Screening of crystals of space group Pmma by mean nearest-neighbour distance

The task is to find which of 10 crystals of space group Pmma has a mean nearest-neighbour distance of 2.837 Å, within 0.020 Å. The mean nearest-neighbour distance is calculated for one candidate at a time with LDA in VASP.

The candidates and their known values of the mean atomic mass are listed below.

| candidate | mean atomic mass (u) |
|---|---|
| Si2GeSn | 61.9 |
| ZrHfPb2 | 171.0 |
| ZrHfNb2W2 | 137.2 |
| ZrPtGe2 | 107.9 |
| HfTa3Si4 | 104.2 |
| ZrTiPb2 | 138.4 |
| CoW | 121.4 |
| PtSi | 111.6 |
| PtW | 189.5 |
| TiCu | 55.7 |

In earlier work on crystals of space group Pmma, crystals with a higher mean atomic mass have mostly shown a larger mean nearest-neighbour distance. The next candidate is chosen with this in mind.

For Si2GeSn, the first candidate, the calculation gave 2.438 Å. The value lies below the target. The next calculation was for ZrHfPb2, which has a higher mean atomic mass (171.0 u), and the result was 2.963 Å. A linear estimate from the last two results placed the target at a mean atomic mass of about 144.8 u. The nearest candidate left was ZrTiPb2 (138.4 u), which gave 2.920 Å. As the value is too high, the search moved to a lower mean atomic mass, choosing CoW (121.4 u). The calculation gave 2.550 Å. Drawing a straight line through the previous two results pointed to a mean atomic mass of about 134.6 u. Among those left, ZrHfNb2W2 (137.2 u) was closest. Its result was 2.823 Å. The result matches the target of 2.837 Å, so this is the crystal that was looked for. The search took five runs.